**Identification of a crystal with the required band gap among crystals that contain nitrogen**

The search covers 13 crystals that contain nitrogen, with a target band gap of 3.6 eV and a tolerance of 0.1 eV. Calculations are made with HSE06@PBE in GPAW, one candidate at a time. All structures had been relaxed with PBE before the values were calculated. For each candidate, the known mean atomic mass is given in the following table.

```
candidate,mean atomic mass (u)
Al4GaBN6 (Cm),23
YAl3N4 (Cm),28
Zr3Ge3N8 (R-3m),43
LiAlSi2N4 (I-4),18
La4Se3N2 (Pnnm),91
B3PN2 (Cmc2_1),15
Ga6P5N (P31m),49
AlB5N6 (P31m),14
MgGeSn2N4 (C2),49
YAl5N6 (P3m1),26
B6P5N (P31m),19
ZrSn2N4 (Pm),55
Si2PbN4 (I-42d),46
```

Earlier results for crystals that contain nitrogen show that those with a higher mean atomic mass mostly have a smaller band gap. This is used to guide the choice of candidates.

For Si2PbN4, the first candidate, the band gap comes out as 1.9 eV. Since the value is too low, Al4GaBN6 is calculated next for its lower mean atomic mass of 23 u. The result is 4.8 eV. A straight line through the last two points meets the target at a mean atomic mass of about 33 u. The nearest remaining crystal is YAl3N4 (28 u), which gives 3.6 eV. With three runs made in total, this crystal is identified as the one sought.